Tuning Al3In3As5P (P3m1) to a chosen in-plane stress by varying the biaxial strain in the (0001) plane

This search asks which biaxial strain in the (0001) plane gives Al3In3As5P (P3m1) an in-plane stress of 3.881 GPa, within 0.400 GPa. The calculations are done with LDA in VASP 6.6.1. Runs can be done at -3, -1.5, +1.5 and +3 %, but not at any setting in between or beyond.

At +1.5 %, the first result is 2.055 GPa.

The current result is too low. Given that more stretching needs more tensile stress, the setting +3 % is the sensible next step, and it yields 3.904 GPa.

This lies within the tolerance, and we stop here after two runs.